# Searching crystals of space group P2/m for a target minimum direct gap

Target: a minimum direct gap of 2.719 eV, within 0.030 eV, among 10 crystals of space group P2/m. Candidates were calculated one by one with B3LYP in VASP 6.6.1. All structures were relaxed with PBEsol before these calculations. The candidates with their known mean atomic mass:

| candidate | mean atomic mass (u) |
|---|---|
| NaCu7O4 | 44 |
| MgInSe2I | 85 |
| MgGaSe2I | 76 |
| Cu7AgO4 | 51 |
| MgAlSe2I | 67 |
| LiCu7O4 | 43 |
| LuSc2InN4 | 54 |
| Sc2GaInN4 | 41 |
| YSc2InN4 | 44 |
| Cu7AuO4 | 59 |

Going by earlier results for crystals of space group P2/m, candidates with a higher mean atomic mass should mostly have a smaller minimum direct gap, so the choice is made on that basis.

The first candidate is Cu7AuO4, with a minimum direct gap of 2.229 eV.

The value is too low, so the next candidate, NaCu7O4, has a lower mean atomic mass (44 u). It yields 2.618 eV.

That is too low, so next is a crystal with a lower mean atomic mass: Sc2GaInN4, at 41 u. It gives 3.504 eV.

The result is above the target, so we moved to LiCu7O4, whose mean atomic mass is higher at 43 u. It gives 2.739 eV.

That identifies the crystal sought, and no further candidates are needed.